Question: at which share of Br replaced by Cl does InBr (Cmcm) reach a volume per atom of 32.45 Å³, to within 0.20 Å³? The answer comes from r2SCAN calculations run in VASP 6.6.1. The available runs cover 0, 25, 50, 75 and 100 %, and nothing in between or beyond.

The search begins at 25 %, with a result of 31.94 Å³. The target is higher than that, but one point isn't enough to know which way to go. A run at 50 % gives 31.07 Å³. Drawing a straight line through the last two results puts the target near 10 %. The nearest setting we can use is 0 %, with a result of 32.54 Å³. That result is within the tolerance, which ends the search.